**Pressure required for a given mean nearest-neighbour distance of MgZnTe2 (R3m)**

The target is a mean nearest-neighbour distance of 2.666 Å for MgZnTe2 (R3m), to within 0.001 Å. The setting varied is pressure, and each run uses PET-MAD-S 1.6 in UPET. Of all possible settings, only 0, 0.5, 1 and 1.5 GPa are covered by calculations.

At 0 GPa, the starting point, the result is 2.686 Å.

The value so far is too high. Since pressure usually brings the atoms closer together, the next setting is 1 GPa, on the side this points to. It gives 2.666 Å.

That result meets the target of 2.666 Å within the tolerance, so no further runs are needed.